Among 11 crystals of space group Cmmm that contain cobalt, I searched for one whose density is 11.1 g/cm³ to within 0.2 g/cm³. Each candidate was calculated separately with PBE in VASP 6.6.1.

Below, each candidate is shown with its mean atomic mass, known in advance.

```
candidate   mean atomic mass (u)
Co3WSi8                       49
Co3Ir                         92
HfNbCo4Si4                    62
Fe2CoCu                       59
TiTa2Co9                      78
CrCoF4                        31
Mn3CoNi4                      57
Co2NiSi6                      38
Fe7Co                         56
CoNi2Cu                       60
CoPd3Si8                      50
```

I guide the choice by a trend seen in earlier results for crystals of space group Cmmm that contain cobalt: those with a higher mean atomic mass mostly have a higher density. Starting candidate: Fe7Co, result 8.2 g/cm³. To bring the value up, I picked TiTa2Co9, with a higher mean atomic mass (78 u), and got 11.0 g/cm³. That matches the target of 11.1 g/cm³ within the tolerance, so this is the crystal I was after.